## Matching a required elastic constant C33 within a set of crystals of space group I4/mmm

This search looked for a crystal among 9 crystals of space group I4/mmm whose elastic constant C33 was 279 GPa to within 20 GPa. Each candidate was calculated separately with PBEsol in the unnamed plane-wave code.

Values of volume per atom for each candidate, taken from earlier calculations, were as follows.

```
candidate  volume per atom (Å³)
LaScPb                    29.19
Ba8Bi4H2O                 33.93
Nb2W2C3                   11.77
ScCu2                     14.52
Ba3In2O6                  17.06
CaCu2                     17.50
Ca4P2O                    21.09
Ti2MoN3                    9.48
InNi2Cu                   12.75
```

Candidates were picked using a trend seen in earlier results for crystals of space group I4/mmm, where those with a larger volume per atom mostly showed a lower elastic constant C33.

The first candidate was InNi2Cu, with an elastic constant C33 of 203 GPa. Being too low, the value called for a crystal with a smaller volume per atom. Ti2MoN3, at 9.48 Å³, was chosen and gave 675 GPa. The last two results, joined by a straight line, suggested a volume per atom of about 12.22 Å³. The next run was therefore for Nb2W2C3, at 11.77 Å³, and gave 592 GPa. Outcome of the search: no match. Following the results and the rule used to choose candidates, the volume per atom of the wanted crystal was expected to lie between 11.77 Å³ and 12.75 Å³. No untried candidate was in that window. The closest value, 203 GPa, came from InNi2Cu.